**Finding the biaxial strain in the (001) plane that gives SiGe2Sn (Cm) the mean nearest-neighbour distance I want**

The aim is to locate the biaxial strain in the (001) plane for which the mean nearest-neighbour distance of SiGe2Sn (Cm) comes to 2.510 Å within 0.001 Å, using PBE in GPAW 26.7.0. Keep in mind that the available settings are limited to -1, 0, +1 and +2 %.

The first run, at -1 %, gives 2.481 Å. The value so far is too low, and since stretching a crystal usually moves its atoms apart, the next setting to try is +1 %, which gives 2.501 Å.

Following a linear estimate based on the last two runs, the target lies near +1.9 %. The nearest available choice, +2 %, gives 2.510 Å. That falls within the tolerance, so no further runs are needed.